### A search over strain along [11-20] under uniaxial stress for the wanted volume per atom of ZnGaTlO4 (R3m)

The goal is a volume per atom of 12.816 Å³ for ZnGaTlO4 (R3m), within 0.008 Å³. We look for the strain along [11-20] under uniaxial stress that gives it. The runs use PBE in the unnamed code. Nothing between the listed points is computed. The available settings are -2, -1, 0, +1 and +2 %.

The first run is at 0 %. It gives 12.748 Å³. The value came out too low. What we know is that stretching a crystal usually gives it more volume. So +1 % is the sensible next step. It gives 12.784 Å³.

Draw a straight line through the last two runs. It hits the target at about +1.9 %. The nearest setting we can use is +2 %, and it gives 12.819 Å³. The target of 12.816 Å³ is met. The setting is +2 %, with 12.819 Å³.